Goal: find the strain along [001] under uniaxial stress that brings the volume per atom of ZrHfCN (P2/m) to 12.179 Å³, give or take 0.005 Å³. Method: MACE-MPA-0, code: MACE 0.3.16. The setup allows runs at -1.5, -1, -0.5 and 0 % and at nothing in between.

Starting point: 0 %, which gives 12.277 Å³. The value so far is too high. Since stretching a crystal usually gives it more volume, the next setting to try is -0.5 %, which gives 12.245 Å³.

The linear estimate from the two latest results is about -1.53 %. At -1.5 %, the nearest available setting, the result is 12.181 Å³. That is within the tolerance, so the search ends here.

Below is the full list of runs, in the same order as they were made.

```
strain (%),volume per atom (Å³)
0,12.277
-0.5,12.245
-1.5,12.181
```